Finding the share of Bi replaced by Sb at which Bi2Te3 (C2/m) has a given band gap

The task is to find the share of Bi replaced by Sb at which Bi2Te3 (C2/m) has a band gap of 1.40 eV. A deviation of 0.02 eV is allowed. Each run is a calculation with r2SCAN0, done in VASP. The structures used here come from an earlier relaxation with PBE+D3(BJ). A calculation is possible at 0, 25, 50, 75 and 100 %, but at no other setting.

At 100 %, the first calculation gives 1.08 eV. The first run used a setting at one end of the range, and its value is too low. Only settings on one side remain. The next run uses 50 %. It gives 1.27 eV. A straight line through the last two runs reaches the target at about 16 %. The nearest setting available is 25 %. It gives 1.41 eV. This meets the target of 1.40 eV within the tolerance. The search took three runs.

Here are the runs from this exercise, listed in the order they were made.

<table>
<tr><th>share replaced (%)</th><th>band gap (eV)</th></tr>
<tr><td>100</td><td>1.08</td></tr>
<tr><td>50</td><td>1.27</td></tr>
<tr><td>25</td><td>1.41</td></tr>
</table>